A crystal with a target maximum zone-centre phonon frequency without LO shift from a set of crystals that contain copper

Target: a maximum zone-centre phonon frequency without LO shift of 183.95 cm⁻¹, within 7.00 cm⁻¹, among 14 crystals that contain copper. Each candidate is calculated in turn with MACE-MPA-0 in MACE 0.3.16. Each candidate's mean atomic mass is already available, as listed below.

```
candidate	structure	mean atomic mass (u)
In2CuAg	Pmm2	100.3
TaAl2Cu	I-4m2	74.6
VCoCu	I4mm	57.8
Co3CuAg2	P3m1	76.0
LuCoCuP2	I-4m2	71.9
Cu4TeSe5	I4/m	77.7
Al2Cu3Rh3	R-3m	69.2
MnAlCdCu	P4mm	64.5
Ti7Al4Cu3	P4mm	45.3
KMnCuCl6	P312	41.1
NiCuAgSn	Pmn2_1	87.2
CoCu2	CdI2 type	62.0
InCu2Ag	F-43m	87.4
GaCuSeO	R3m	57.1
```

In crystals that contain copper, earlier results link a higher mean atomic mass mostly to a lower maximum zone-centre phonon frequency without LO shift. This trend guides which candidate comes next.

The maximum zone-centre phonon frequency without LO shift of VCoCu, the first candidate, comes out as 251.88 cm⁻¹. This is too high, so a crystal with a higher mean atomic mass is next: TaAl2Cu, at 74.6 u. It gives 341.88 cm⁻¹. TaAl2Cu takes the result further from the target, contrary to expectation from its mean atomic mass. Other factors matter, and the search continues. To lower the result, In2CuAg is chosen for its higher mean atomic mass of 100.3 u. It gives 167.62 cm⁻¹. This is too low, so a crystal with a lower mean atomic mass is next: NiCuAgSn, at 87.2 u. It gives 182.51 cm⁻¹. The result is within tolerance, and the search ends with this crystal after four runs.